Locating the pressure at which Ti5Te4 (I4/m) reaches a target density

At which pressure does the density of Ti5Te4 (I4/m) reach 6.343 g/cm³, within 0.030 g/cm³? This is answered with PET-OMat-S calculations in UPET. Runs are available only at 0, 2, 4 and 8 GPa.

At 2 GPa the result is 6.531 g/cm³.

The value is too high. Since pressure raises the density, the next setting is 0 GPa, which gives 6.342 g/cm³.

The target was 6.343 g/cm³. This result is within tolerance, and the search stops here.

By interpolation, the value 6.343 g/cm³ is reached at about 0.01 GPa.